# Search of crystals of space group C222_1 that contain oxygen by effective electron mass

We look for a crystal with an effective electron mass of 0.441 mₑ, allowing 0.010 mₑ. There are 11 candidates, all crystals of space group C222_1 that contain oxygen. The calculations use PBEsol in VASP 6.6.1, one candidate at a time. Each candidate has a known minimum direct gap from earlier calculations. See the table.

```
candidate  minimum direct gap (eV)
Na2MgSiO4                    3.658
Y3TaO7                       3.756
Na2CdSiO4                    2.528
Na2HgSiO4                    1.738
Na2ZnPbO4                    0.820
LaAs3O9                      2.985
Na2ZnSiO4                    3.315
Na2ZnSnO4                    1.700
Li2HgGeO4                    1.543
GaPO4                        4.552
SiO2                         5.598
```

Earlier results for crystals of space group C222_1 that contain oxygen help here. In these, the effective electron mass is mostly larger when the minimum direct gap is larger.

Na2ZnSiO4 is calculated first. Its effective electron mass is 0.418 mₑ. The result is below the target. We pick a crystal with a larger minimum direct gap. This is Na2MgSiO4, at 3.658 eV. It gives 0.441 mₑ. Na2MgSiO4 gives 0.441 mₑ, within the tolerance. Done after two runs.